Which of 11 crystals that contain titanium has a formation energy of -1.592 eV/atom, within 0.100 eV/atom? To find out, we calculate the formation energy of one candidate after another with PBEsol in the unnamed code. Previous calculations have established the mean nearest-neighbour distance of each candidate. These values are collected here.

| candidate | mean nearest-neighbour distance (Å) |
|---|---|
| TiVAs (P4/nmm) | 2.5311 |
| BaTi2PbS6 (P4/mmm) | 2.5523 |
| TiNb2CN2 (Amm2) | 2.1943 |
| TiO2 (rutile) | 1.9421 |
| BaTiS3 (P4mm) | 2.5328 |
| Ba2ZrTiS6 (Fm-3m) | 2.6000 |
| Ti3NbSi4 (Pmm2) | 2.6519 |
| TiAlCoRu (F-43m) | 2.5518 |
| Zr4TiSn3O16 (Pmm2) | 2.0536 |
| Ti3WSi4 (Pmm2) | 2.6102 |
| Ca2Ti2SO5 (Fmm2) | 1.9768 |

In earlier results for crystals that contain titanium, crystals with a larger mean nearest-neighbour distance were mostly found to have a higher formation energy. This is taken into account when selecting the next candidate.

A first calculation, for TiO2, yields -3.114 eV/atom. This is too low, so a crystal with a larger mean nearest-neighbour distance is next: TiVAs, whose mean nearest-neighbour distance is 2.5311 Å. It gives -0.466 eV/atom. The result lies above the target. We therefore move to a smaller mean nearest-neighbour distance and calculate TiNb2CN2 (2.1943 Å), which yields -1.004 eV/atom. To bring the value down, we go to a smaller mean nearest-neighbour distance. The candidate Zr4TiSn3O16, at 2.0536 Å, gives -2.746 eV/atom. According to the search rule and the results of the four runs made so far, the wanted mean nearest-neighbour distance lies between 2.0536 Å and 2.1943 Å. None of the crystals not yet tried lies in that range. The search therefore ends without a match, the closest result being that of TiNb2CN2 at -1.004 eV/atom.